Matching a required density within crystals that contain gallium

Among 9 crystals that contain gallium, a density of 8.3 g/cm³, within 0.2 g/cm³, is sought. Each candidate is calculated in turn with LDA in GPAW.

Known mean atomic mass of the candidates:

| candidate | structure | mean atomic mass (u) |
|---|---|---|
| Al2GaInO6 | R3 | 33.45 |
| Al5GaP2N4 | P31m | 26.88 |
| GaAlP2 | Pmn2_1 | 39.66 |
| Ga4TeSe2S | Cm | 74.56 |
| HfGaNi2 | Heusler | 91.40 |
| AlGaIn2O6 | P-6m2 | 42.23 |
| Al3Ga5Sb4As4 | Cm | 76.02 |
| Ga2SeS | P-3m1 | 62.62 |
| YScGa10Ni2 | Pmmm | 67.75 |

Among crystals that contain gallium, those with a higher mean atomic mass have mostly had a higher density in earlier results, and the search uses this. For HfGaNi2, the first candidate, the density is 11.6 g/cm³. The value lies above the target, so Ga2SeS is chosen for its lower mean atomic mass, 62.62 u. It yields 4.7 g/cm³. The last two results, joined by a straight line, suggest a mean atomic mass of about 77.64 u. The nearest candidate still available is Al3Ga5Sb4As4 at 76.02 u. It gives 5.0 g/cm³. After three runs, no crystal was found. The results so far and the guiding rule place the mean atomic mass of the wanted crystal between 76.02 u and 91.40 u. None of the remaining candidates lies in this interval. The nearest value was that of HfGaNi2, 11.6 g/cm³.